Search over 14 crystals that contain aluminium for an effective electron mass of 0.763 mₑ within 0.020 mₑ. Method: mBJ in VASP, one candidate per run. Before these calculations, the structures were relaxed using PBEsol. Earlier calculations give the minimum direct gap of each candidate:

```
candidate	structure	minimum direct gap (eV)
Al2O3	R-3c	7.851
BaZrAl2O6	P4/mmm	2.997
Zn2Al3InSe8	C2	2.688
LiAlO2	P4_12_12	6.929
AlGaIn2O6	Imm2	4.476
AlGaInAs3	P3m1	1.046
Al3Ga2InN6	Cm	3.573
Al2SbAs	Cm	1.271
ScAl2GaN4	P2/m	2.834
Al2Ga2InN5	R3m	1.898
AlInCu2O4	P2/m	1.442
Al4SbAs3	R3m	1.448
AlNO4	P3_221	7.974
Al5As3P2	R3m	2.903
```

Among crystals that contain aluminium, a larger minimum direct gap has mostly gone with a larger effective electron mass in earlier results, and the choice follows this.

1. The first candidate is Al4SbAs3, with an effective electron mass of 0.372 mₑ.
2. Too low, hence LiAlO2, with minimum direct gap 6.929 eV, which is larger. It gives 0.556 mₑ.
3. The result is too low. AlNO4, with the larger minimum direct gap of 7.974 eV, follows and gives 0.774 mₑ.

This crystal is therefore the answer, found after three runs.